Using PBEsol in GPAW, we look for the biaxial strain in the (0001) plane that brings the strain normal to the plane of Si3Ge (R3m) to 0.5 %, with a tolerance of 0.1 %. The available settings are limited to -2, -1, +1 and +2 %.

The first run, at -2 %, gives 0.9 %.
Our current value is too high, and a crystal that is stretched in a plane usually gets thinner across it. The search therefore moves to +1 %, which gives -0.4 %.
A straight line through the last two runs reaches the target at about -1.1 %. The nearest setting available is -1 %, which gives 0.5 %.
This lies within the tolerance around the target of 0.5 %, and the search stops after three runs.